# The effective hole mass across crystals of space group Pm: finding a match

Which of 15 crystals of space group Pm has an effective hole mass of 0.9 mₑ, give or take 0.1 mₑ? To answer this, we calculate the effective hole mass of one candidate after another, using PBE in SIESTA 5.4.2. The structures entering these calculations come from an earlier relaxation with PBEsol. From earlier calculations we know the band gap of each candidate, and these values are collected in the table that follows.

| candidate | band gap (eV) |
|---|---|
| BaSn2PbO6 | 0.8 |
| LiNbBi2O6 | 2.5 |
| Si5PbN8 | 1.8 |
| BaZr2PbO6 | 3.3 |
| YAl2Ga4InN8 | 1.6 |
| TiSiGeN4 | 1.9 |
| Sc6AlIn3N10 | 1.1 |
| Mg2Hg2TeSe3 | 0.4 |
| Al5GaSbAs5 | 0.9 |
| Y2Sc4GaInN8 | 0.6 |
| YAl4Ga3N8 | 2.4 |
| Al5GaSb3As3 | 0.7 |
| MgCdCu4Si2Se8 | 0.8 |
| Al6AsP5 | 1.4 |
| Mg2Zn2Te3S | 0.8 |

Since earlier results for crystals of space group Pm show that those with a larger band gap mostly have a larger effective hole mass, we let the band gap guide our choice.

Our first choice is MgCdCu4Si2Se8. Its effective hole mass is 0.4 mₑ.

Because the value is below the target, we look for a larger band gap and take Al6AsP5 (1.4 eV). Its result is 0.3 mₑ.

Against our expectation, the result for Al6AsP5 moved away from the target, a reminder that the band gap is only a rough guide. The search continues. Because the value is below the target, we look for a larger band gap and take TiSiGeN4 (1.9 eV). Its result is 1.1 mₑ.

A straight line through the last two results puts the target at a band gap of about 1.8 eV. Of the candidates left, Si5PbN8 is closest, at 1.8 eV. It gives 2.0 mₑ.

The rule of thumb fails for Si5PbN8, whose result lies further from the target than before. The band gap alone does not settle the matter, and we carry on. Since we are above the target, the next candidate should have a smaller band gap. We choose YAl2Ga4InN8, whose band gap is 1.6 eV, and get 0.9 mₑ.

That makes this crystal the one sought, and no further candidates need to be checked.